We seek the biaxial strain in the (001) plane at which ZnCo6GeC2 (P4/mmm) has a volume per atom of 9.79 Å³, within 0.02 Å³. The calculations use PET-OMAD-S in UPET 0.3.1. The search is limited to the settings -1.6, -0.8, 0, +0.8 and +1.6 %.

The search begins at 0 %. This gives 10.00 Å³.

The value so far is too high. We know that stretching a crystal usually gives it more volume. The next setting is therefore -0.8 %. It gives 9.90 Å³.

The linear estimate from the last two runs is about -1.68 %. We run the nearest setting, -1.6 %. The result is 9.80 Å³.

That lies within the tolerance. The search took three runs.